## Search among crystals that contain nitrogen for a crystal with a set transverse speed of sound

The question addressed is which of 15 crystals that contain nitrogen has a transverse speed of sound of 4.54 km/s, within 0.09 km/s. The transverse speed of sound is calculated one candidate at a time with PET-OMat-S in UPET. Known values of the mean atomic mass are available for every candidate, as listed here.

| candidate | structure | mean atomic mass (u) |
|---|---|---|
| ZnGeN2 | R3m | 41.51 |
| HfWMo2N2 | P4mm | 97.04 |
| Al4InN5 | R-3m | 29.28 |
| Zr3CN2 | P6_3/mmc | 52.28 |
| Ta4WN5 | P-6m2 | 97.77 |
| Hf3InN4 | Pm-3m | 88.29 |
| Sc5AlInN7 | Cm | 33.19 |
| Sc3GaN4 | P4/mmm | 32.58 |
| AlIn5N6 | P31m | 57.09 |
| ScInN2 | Amm2 | 46.95 |
| Y2ScGaN4 | R-3m | 43.56 |
| ScAl3In2N6 | P31m | 36.63 |
| Hf3CN2 | Immm | 95.92 |
| Sc2InN3 | P-3m1 | 41.13 |
| Ti2CrN3 | P-3m1 | 31.63 |

The selection is guided by a trend seen in earlier results for crystals that contain nitrogen: where the mean atomic mass is higher, the transverse speed of sound is mostly lower.

A first calculation was made for Sc3GaN4, giving 5.29 km/s. The last result lies above the target, which points to a crystal with a higher mean atomic mass. Zr3CN2, at 52.28 u, produces 4.49 km/s. Since this crystal meets the target, it is taken as the result of the search, which required two runs.